### Selecting from crystals that contain tin by Young's modulus

Among 10 crystals that contain tin, one with a Young's modulus of 170.8 GPa (tolerance 7.0 GPa) is sought. Candidates are calculated one after the other with PW91 in VASP 6.6.1. The table below gives the volume per atom of the candidates, as obtained in earlier calculations.

| candidate | structure | volume per atom (Å³) |
|---|---|---|
| SnPbTe2 | P4/mmm | 34.170 |
| SiSn2Pb | P-4m2 | 33.811 |
| SrCaSn2O6 | Fm-3m | 13.666 |
| GeSn4C3 | P-43m | 19.559 |
| Si6GeSn | R3m | 22.558 |
| SrSn2PbO6 | Fm-3m | 13.923 |
| GeSn | zinc blende | 30.152 |
| Si7Ge8Sn | P-4m2 | 22.996 |
| GeSnO4 | Cmmm | 11.203 |
| SiSn5 | P-3m1 | 33.887 |

The choice of candidates is guided by earlier results for crystals that contain tin, in which a larger volume per atom mostly came with a lower Young's modulus.

1. The search begins with SrCaSn2O6. Its calculated Young's modulus is 219.5 GPa.
2. To bring the value down, we go to a larger volume per atom. The candidate GeSn4C3, at 19.559 Å³, gives 132.7 GPa.
3. The result lies below the target. We therefore move to a smaller volume per atom and calculate SrSn2PbO6 (13.923 Å³), which yields 217.2 GPa.

The search was stopped after three runs. Its rule, together with the values obtained, points to a volume per atom somewhere between 13.923 Å³ and 19.559 Å³, and no untried candidate lies there. The closest result was the one for GeSn4C3, which gave 132.7 GPa.